To determine the thickness of a film with (10-10) faces at which AlN (wurtzite) attains a band gap of 2.815 eV, within 0.010 eV, a series of PBE+D3(BJ) calculations was carried out in GPAW 26.7.0. All calculations start from geometries that had been relaxed with LDA. Only the settings 5.4, 10.7, 16.1 and 21.4 Å can be examined, as the runs are restricted to these values.

A first run at 10.7 Å produces 2.726 eV.

Since the value falls short of the target and one run gives no indication of direction, the next calculation is placed at 16.1 Å, yielding 2.812 eV. That result falls within the tolerance, which brought the search to an end.